### Searching crystals that contain tantalum for one with the wanted maximum zone-centre phonon frequency without LO shift

The question was which of these 12 crystals that contain tantalum reaches a maximum zone-centre phonon frequency without LO shift of 415 cm⁻¹, give or take 10 cm⁻¹. I worked through them one by one with PET-OMat-S in UPET 0.3.1. The table below lists the volume per atom of each candidate, which I took from earlier calculations.

| candidate | volume per atom (Å³) |
|---|---|
| Ti2TaVSi4 (Pmmm) | 14.582 |
| TiTaAl4 (P2/m) | 16.044 |
| TaNb5N6 (R3) | 13.427 |
| TaV7N8 (Fmm2) | 8.934 |
| Zr3Ta3In4 (Amm2) | 21.344 |
| TaWN2 (Pmm2) | 10.684 |
| LaTaZn2N4 (I-4m2) | 13.479 |
| ZrTi2TaSi4 (Pmm2) | 16.020 |
| CaTa2O6 (P4_2/mnm) | 12.895 |
| TaNbP8 (P4/mmm) | 17.006 |
| TiTa2NbO8 (C2/m) | 11.867 |
| Sr2ZrTaO6 (P4/mmm) | 13.991 |

Among crystals that contain tantalum, a larger volume per atom has mostly gone with a lower maximum zone-centre phonon frequency without LO shift in earlier results. I let that steer which candidate to try.

The first candidate was TaNb5N6. Its maximum zone-centre phonon frequency without LO shift is 651 cm⁻¹. Too high. Next I took TaNbP8, whose volume per atom is larger (17.006 Å³), and got 415 cm⁻¹. So this one fits, and I did not need to look further.